We look for the isotropic strain that gives TiC (rock salt) a pressure of 23 GPa, within 1 GPa, using r2SCAN calculations in the unnamed plane-wave code. The available runs cover -3, -2.5, -2, -1.5, -1 and -0.5 % and nothing in between.

The search opens at -0.5 %, where the result is 4 GPa. So far the result is too low, and compressing the lattice raises the pressure. That points the search toward -2 %, where the value becomes 18 GPa.

Drawing a straight line through the last two points puts the target near -2.54 %. The closest setting we can use is -2.5 %, and it yields 23 GPa. With the target reached within the tolerance, no further runs are needed. In total the search took three runs.